Finding the biaxial strain in the (10-10) plane at which AuPd (R-3m) reaches a given Fermi velocity

We want to find the biaxial strain in the (10-10) plane that brings the Fermi velocity of AuPd (R-3m) to 5.234 ×10⁵ m/s, with a tolerance of 0.004 ×10⁵ m/s, using revPBE calculations in FLEUR MaX-R8.1. We start from structures that had already been relaxed with PBEsol. We are restricted to the settings 0, +1.2, +2.4 and +3.6 %, and no other runs can be performed.

At 0 %, the starting point, the result is 5.163 ×10⁵ m/s. The first run sat at the very edge of the available settings, and its value came out too low. That leaves only one direction in which to move, so the next run uses +1.2 %. The result is 5.209 ×10⁵ m/s.

From a linear estimate through the last two runs, the target should lie near +1.9 %. The closest setting on offer is +2.4 %, which gives 5.226 ×10⁵ m/s. We are closer but not yet there, so we continue in the same direction to +3.6 %, where we find 5.247 ×10⁵ m/s. The target of 5.234 ×10⁵ m/s falls between the results for +2.4 % and +3.6 %, two neighbouring settings, and neither of these results lies within the tolerance. The nearer is +2.4 %, at 5.226 ×10⁵ m/s. If the result changed linearly between the two settings, the target would be reached at about +2.9 %.

All of the runs described above appear in the following table, kept in their original order.

```
strain (%)  mean Fermi velocity (×10⁵ m/s)
0                                    5.163
1.2                                  5.209
2.4                                  5.226
3.6                                  5.247
```